**Screening crystals that contain sodium for a target minimum direct gap**

The task in this entry is to find, among 12 crystals that contain sodium, one whose minimum direct gap is 4.47 eV within 0.10 eV. Each candidate is calculated separately with PBE+D3 in Quantum ESPRESSO. The structures used here had been relaxed beforehand with PBE, not with the method of the calculations themselves.

Each candidate's mean atomic mass is given below. These values are known before the search starts.

```
candidate	mean atomic mass (u)
NaAgIBr (R3m)	84.4
Na7LiB4O10 (P1)	16.9
NaZnP2HO7 (P-1)	21.9
KNa7B4O10 (P1)	18.3
Na7AgB4O10 (P1)	21.5
NaCl (rock salt)	29.2
Na2CO3 (C2/m)	17.7
NaS (P-62m)	27.5
NaLi7O4 (P-43m)	11.3
Na2SeO (P-6m2)	35.2
NaBiO2 (C2/c)	66.0
NaLiS2 (P3m1)	23.5
```

In earlier results for crystals that contain sodium, crystals with a higher mean atomic mass mostly had a smaller minimum direct gap. I rely on this when picking the next candidate.

Na7LiB4O10 comes first and gives 3.75 eV.

The value falls short of the target. Next comes NaLi7O4, with a lower mean atomic mass of 11.3 u, and it gives 4.45 eV.

The search is complete after two runs, since this is the crystal sought.